Which of 14 crystals that contain calcium has a band gap of 3.39 eV, within 0.10 eV? The band gap is calculated for one candidate at a time, with LDA in Quantum ESPRESSO 7.5.

For each candidate, the formation energy is already known from earlier calculations. The values are:

```
candidate	formation energy (eV/atom)
CaHfO3 (cubic perovskite)	-3.595
CaPb3 (Cu3Au type)	-0.401
CaMoO4 (I4_1/a)	-2.884
Ca2SiGeO6 (Fm-3m)	-2.958
Ca2ZrHfO6 (P4/mmm)	-3.546
Ca4SeO3 (Pm-3m)	-2.650
Ca2LiLaTi4O12 (I4/mmm)	-3.431
CaHfS3 (P3m1)	-1.757
Ca2Ni2O5 (P4/mmm)	-2.057
CaZrAl2Pb2 (I4mm)	-0.271
SrCaCu4Si4 (Cmmm)	-0.448
BaCaRu2O6 (Imm2)	-2.125
BaCaPt3O8 (R3m)	-1.621
CaBe3O8 (R-3)	-1.826
```

Earlier results for crystals that contain calcium show a trend. Those with a higher formation energy mostly have a smaller band gap. This guides the choice of the next candidate. SrCaCu4Si4 is calculated first. It gives 0.00 eV. Too low. So the next pick has a lower formation energy. Ca2SiGeO6, with −2.958 eV/atom, gives 2.47 eV. The value is too low, so the search moves to a lower formation energy. CaHfO3 has −3.595 eV/atom, and its result is 3.67 eV. Linear estimate: formation energy about −3.446 eV/atom. Closest left: Ca2LiLaTi4O12, at −3.431 eV/atom. Value: 1.93 eV. The result is below the target. Ca2ZrHfO6 has a lower formation energy (−3.546 eV/atom) and is tried next. It gives 3.43 eV. This is the crystal the search was for. The search ends.